## Finding the strain along [11-20] under uniaxial stress that gives V2AlC (P6_3/mmc) the right density

The question is which strain along [11-20] under uniaxial stress gives V2AlC (P6_3/mmc) a density of 4.98 g/cm³, within a tolerance of 0.01 g/cm³. Each step is a calculation with r2SCAN, carried out in VASP. Because runs can only be performed at -1.2, 0, +1.2 and +2.4 %, the question comes down to choosing among these settings.

A first calculation at +1.2 % yields 4.91 g/cm³. So far the result is too low. Physics offers a guide here: stretching a crystal usually lowers its density. Following that hint, the next run uses 0 % and yields 4.94 g/cm³. A linear estimate from the last two runs points to roughly -1.6 %, so the next run uses the nearest available setting, -1.2 %, and yields 4.98 g/cm³. The result sits close enough to the target to count as a hit, and the search finishes after three runs.

For reference, all of these runs are collected here in the sequence in which they were made.

| strain (%) | density (g/cm³) |
|---|---|
| 1.2 | 4.91 |
| 0 | 4.94 |
| -1.2 | 4.98 |